**Finding the wanted net spin moment per atom among crystals that contain iron**

Goal: among 16 crystals that contain iron, one with a net spin moment per atom of 1.60 μB, within 0.07 μB. The net spin moment per atom is calculated per candidate with PW91 in VASP. Before the calculations, each structure was relaxed using PBE.

The following table gives the density of states near the Fermi level of the candidates, taken from earlier calculations.

```json
[
  {"candidate": "Fe2CoNiB4 (Pm)", "DOS within 0.2 eV of the Fermi level (states/eV per atom)": 0.5},
  {"candidate": "MnFeNi6 (P4/mmm)", "DOS within 0.2 eV of the Fermi level (states/eV per atom)": 0.8},
  {"candidate": "FeNi (C2/m)", "DOS within 0.2 eV of the Fermi level (states/eV per atom)": 1.0},
  {"candidate": "Fe2Co3Ni2 (I4mm)", "DOS within 0.2 eV of the Fermi level (states/eV per atom)": 1.0},
  {"candidate": "Fe4Co3 (R-3m)", "DOS within 0.2 eV of the Fermi level (states/eV per atom)": 1.2},
  {"candidate": "ZnFeNiAu (Pmm2)", "DOS within 0.2 eV of the Fermi level (states/eV per atom)": 0.9},
  {"candidate": "ZnFeNiAg (Pmm2)", "DOS within 0.2 eV of the Fermi level (states/eV per atom)": 0.8},
  {"candidate": "FeAu7 (Im-3m)", "DOS within 0.2 eV of the Fermi level (states/eV per atom)": 0.8},
  {"candidate": "MnFeNi3Pt3 (P4mm)", "DOS within 0.2 eV of the Fermi level (states/eV per atom)": 0.8},
  {"candidate": "FeCo (P2_1/m)", "DOS within 0.2 eV of the Fermi level (states/eV per atom)": 0.9},
  {"candidate": "Fe2SbP (P-6m2)", "DOS within 0.2 eV of the Fermi level (states/eV per atom)": 0.9},
  {"candidate": "FeNi2Ir (Pmm2)", "DOS within 0.2 eV of the Fermi level (states/eV per atom)": 1.3},
  {"candidate": "Fe2Ni (I4/mmm)", "DOS within 0.2 eV of the Fermi level (states/eV per atom)": 0.8},
  {"candidate": "Fe2GeP (P-6m2)", "DOS within 0.2 eV of the Fermi level (states/eV per atom)": 0.7},
  {"candidate": "FeB (Pnma)", "DOS within 0.2 eV of the Fermi level (states/eV per atom)": 0.8},
  {"candidate": "FeCo (C2/m)", "DOS within 0.2 eV of the Fermi level (states/eV per atom)": 1.0}
]
```

Among crystals that contain iron, a higher density of states near the Fermi level has mostly gone with a larger net spin moment per atom in earlier results. The search uses this to choose candidates.

Starting with ZnFeNiAu, we get 0.79 μB. The result falls short of the target. We pick a crystal with a higher density of states near the Fermi level, Fe4Co3 at 1.2 states/eV per atom, and obtain 2.13 μB. The value is too high. FeNi, with a lower density of states near the Fermi level of 1.0 states/eV per atom, comes next and gives 1.59 μB. The result matches the target of 1.60 μB, so this is the crystal sought. The search ends after three runs.